Question: which of 11 crystals that contain silicon has a band gap of 0.69 eV, within 0.10 eV? The band gap is calculated for one candidate at a time with PBEsol in CP2K. Known mean nearest-neighbour distance per candidate, taken from previous calculations:

```
candidate      structure  mean nearest-neighbour distance (Å)
HfRuSi      half-Heusler                               2.5956
SiGe                R-3m                               2.3883
HfSi2O6               C2                               1.6616
SiSn               P-3m1                               2.5682
TiVSi4              Amm2                               2.4758
Si9Ge2Sn              Cm                               2.3885
TiSiO4              F222                               1.6885
SiC2                Imm2                               1.6846
CdCuAgSiS4           I-4                               2.2662
CoNi4Si10         I4/mmm                               2.3165
TaCr3Si4              R3                               2.3482
```

For crystals that contain silicon, mean nearest-neighbour distance and band gap have mostly moved in opposite directions in earlier results: a larger mean nearest-neighbour distance, a smaller band gap. Candidates are picked accordingly.

1. Run 1: SiSn. Result 0.00 eV.
2. A smaller mean nearest-neighbour distance should raise the result. Candidate Si9Ge2Sn (2.3885 Å) gives 0.38 eV.
3. From a linear estimate the target lies at a mean nearest-neighbour distance of about 2.2419 Å. CdCuAgSiS4, with 2.2662 Å, comes nearest of those left and gives 0.75 eV.

This crystal meets the target within tolerance, found after three runs. End of search.